The minimum direct gap of AlInO3 (R3c) should come to 3.956 eV, within 0.010 eV. The question is which biaxial strain in the (0001) plane achieves this. Runs with HSE06@PBE in GPAW are used to find out. The structures used here come from an earlier relaxation with PBEsol. Settings are fixed in advance. They are 0, +0.75, +1.5 and +2.25 %, and runs are possible at these only.

The opening run uses 0 %. It yields 4.032 eV. Run one sat at the edge of the available settings. It came out too high. The remaining candidates all lie on one side. Next is +1.5 %. Its value is 3.860 eV. A straight line through the last two runs reaches the target at about +0.66 %. The nearest available setting is +0.75 %. It gives 3.950 eV. This is within the tolerance. The search ends.